Among 15 crystals that contain phosphorus, one with a density of 3.58 g/cm³ to within 0.30 g/cm³ is sought. Candidates are calculated one after another, using PET-OMAD-S in UPET 0.3.1. The table below gives the known mean atomic mass of every candidate.

```
candidate    structure  mean atomic mass (u)
Al2In3P4N          R3m                  53.6
TaNbP2              Cm                  84.0
In4AsP3          I-42m                  78.4
Ca3Zn4P4          Immm                  46.0
AlSb2P3          I-4m2                  60.6
VWPC               R3m                  69.4
In2PN             R-3m                  68.7
WP             WC type                 107.4
MoP           P6_3/mmc                  63.5
AlIn2Bi2P        I-4m2                 117.6
Al3GaIn8P12         P1                  60.0
Al2GaInBP5         R3m                  40.4
SrCd2P2          P-3m1                  74.9
Al5GaAs2P4          Pm                  39.9
Ca6As2PI3         C2/m                  66.8
```

For crystals that contain phosphorus, earlier results indicate that the density is mostly higher where the mean atomic mass is higher. This trend is used to select the next candidate.

1. The search begins with Al3GaIn8P12, which gives 4.23 g/cm³.
2. Since the value exceeds the target, the search moves to a lower mean atomic mass and takes Ca3Zn4P4 (46.0 u). Its result is 4.18 g/cm³.
3. As the result lies above the target, Al2GaInBP5 is chosen next for its lower mean atomic mass of 40.4 u. It yields 3.45 g/cm³.

This lies within the tolerance, which identifies this crystal as the one sought.